# Screening crystals of three elements for a wanted value of the band gap

The task is to find, among 15 crystals of three elements, one with a band gap of 4.3 eV ± 0.2 eV. Candidates are calculated one after another with PBE0@PBE in GPAW 26.7.0. The geometries come from a prior relaxation with PBE, a method other than the one used for the properties. The following table lists the candidates with their mean atomic mass, which is known beforehand.

\begin{tabular}{lr}
\hline
candidate & mean atomic mass (u) \\
\hline
TaNbO5 (C2/m) & 50.6 \\
W2TeO9 (Cmmm) & 53.3 \\
K3BrCl2 (Immm) & 44.7 \\
YGaN2 (Cm) & 46.7 \\
Mg3CdO4 (C2/m) & 31.2 \\
ZnSiN2 (Pna2\_1) & 30.4 \\
YClO (P4/nmm) & 46.8 \\
MgSiO3 (C2/c) & 20.1 \\
La5YO9 (P3m1) & 61.8 \\
AlInAs2 (R3m) & 72.9 \\
Cs4Te5Se (Cm) & 124.9 \\
LiAgCl2 (Pmn2\_1) & 46.4 \\
MgCdTe2 (R3m) & 98.0 \\
CaHBr (P6\_3/mmc) & 40.3 \\
MgCO3 (R-3c) & 16.9 \\
\hline
\end{tabular}

Earlier results for crystals of three elements show that those with a higher mean atomic mass mostly have a smaller band gap. This guides the choice of the next candidate.

The first candidate is CaHBr, with a band gap of 5.2 eV. The result lies above the target, which points to a higher mean atomic mass. The next candidate is W2TeO9, with 53.3 u, and it gives 2.9 eV. Assuming a linear relation through the last two results, the target corresponds to a mean atomic mass of about 45.4 u. The remaining candidate closest to this is K3BrCl2, with a mean atomic mass of 44.7 u, and it yields 6.6 eV. Joining the last two results by a straight line gives a mean atomic mass of roughly 50.0 u for the target. The nearest candidate left is TaNbO5 (50.6 u), and it gives 4.3 eV. With this the search is complete. This crystal meets the target of 4.3 eV within the tolerance.